The target is a density of 6.665 g/cm³ for HfSnSe3S (P3m1), with a tolerance of 0.050 g/cm³. The setting to be varied is the pressure. All runs use PBE+D3(BJ) in GPAW. Only the settings 0, 1.5, 3 and 4.5 GPa can be computed. Values between them are not available.

The search starts at 1.5 GPa, which gives 6.763 g/cm³.
So far the result is too high. It is known that pressure raises the density. The search therefore moves to 0 GPa. The value there is 6.497 g/cm³.
No available setting meets the target. The results for 0 GPa and 1.5 GPa enclose 6.665 g/cm³, yet both fall outside the tolerance. Of these, 1.5 GPa comes nearest, with 6.763 g/cm³. Linear interpolation places the target at about 0.9 GPa.